We look for the pressure that gives YNbTe2Se2 (P-6m2) a change in volume per atom of -13.07 %, within 0.40 %. Each run is an r2SCAN+D3(BJ) calculation in GPAW. Runs were possible at a fixed set of settings only. These were 2, 4, 6 and 8 GPa.

At 4 GPa, the calculation gives -7.98 %. The result is above the target. We need a second point to learn the direction. At 2 GPa, we get -4.53 %. The value moved away from the target. The next run is at 6 GPa, in the other direction. The result is -10.78 %. A straight line through the last two runs hits the target at about 7.5 GPa. The nearest available setting is 8 GPa. It gives -13.15 %. The target is reached, and the search ends after four runs.